For Te (P3_221), we look for the strain along [0001] under uniaxial stress that brings the volume per atom to 34.57 Å³, allowing a tolerance of 0.01 Å³. Each run is a rev-vdW-DF2 calculation in CP2K. For this question, results are available only for 0, +1.2, +2.4 and +3.6 %.

At 0 %, the first calculation yields 34.55 Å³.
We know that stretching a crystal usually gives it more volume. With the current value too low, this points to +2.4 % as the next setting, and the run there gives 34.60 Å³.
Fitting a straight line to the last two points, we expect the target at roughly +1.0 %. The closest available choice, +1.2 %, yields 34.57 Å³.
This is within the tolerance, so the search ends here.